Here the aim was a band gap of 2.87 eV, within 0.10 eV, among 11 crystals that contain oxygen. Each candidate was calculated in turn at the PBE level in VASP. As a starting point, the following table gives the formation energy of each candidate from earlier calculations.

| candidate | formation energy (eV/atom) |
|---|---|
| BeO (P4_2/mnm) | -2.75 |
| NaLiTa2O4 (P-3m1) | -2.30 |
| TaNbSbAsO10 (Amm2) | -1.89 |
| HfNbGe2O8 (I-4) | -2.28 |
| NaLiNb2O6 (Cmmm) | -2.52 |
| Cu3AgO2 (R-3m) | -0.37 |
| Ca2NbRuO6 (I4/m) | -2.41 |
| BaRu2PbO6 (I-42m) | -1.36 |
| Ni3TeO6 (R3) | -0.83 |
| Zr2TiPb3O9 (P3m1) | -2.44 |
| BaSr2CdFe2O6 (Cm) | -1.86 |

In earlier results for crystals that contain oxygen, those with a higher formation energy were mostly found to have a smaller band gap, and the candidates were selected accordingly. Starting with HfNbGe2O8, we obtain a band gap of 0.00 eV. With the value below the target, we turned to BeO, whose formation energy is lower at -2.75 eV/atom, giving 7.06 eV. From the last two results, a straight line meets the target at a formation energy of roughly -2.47 eV/atom. Among those left, Zr2TiPb3O9 is nearest with -2.44 eV/atom, and its result is 2.85 eV. At 2.85 eV, Zr2TiPb3O9 satisfies the condition.